At which biaxial strain in the (010) plane does BN (Fmm2) have a minimum optical phonon frequency of 738 cm⁻¹, to within 2 cm⁻¹? Calculations with LDA in SIESTA are used to answer this. Runs are possible only at the following settings: -2.4, -1.2, 0, +1.2 and +2.4 %.

A first run at +2.4 % comes out at 742 cm⁻¹.

Starting from an end setting gave a result that is too high. The search therefore proceeds in the one direction left open, to 0 %, where the result is 730 cm⁻¹.

From the last two runs, a straight line puts the target at about +1.6 %. Closest to that is +1.2 %, with a result of 737 cm⁻¹.

With this result inside the tolerance, no further runs are needed.